At which strain along [0001] under uniaxial stress does the volume per atom of AlGa2InSe6 (R3) reach 21.84 Å³, within 0.02 Å³? We answer this with PBEsol calculations in GPAW. Our calculations admit no settings other than -3, -2, -1 and 0 %.

The search opens with a run at 0 %. It yields 22.05 Å³. So far the value is too high. Given that stretching a crystal usually gives it more volume, the search turns to −1 %, where the calculation yields 21.95 Å³.

From a linear estimate through the last two points, the target lies at about −2.1 %. At −2 %, the closest available setting, the calculation gives 21.84 Å³. Here the result reaches the target of 21.84 Å³ within the tolerance, and the search ends.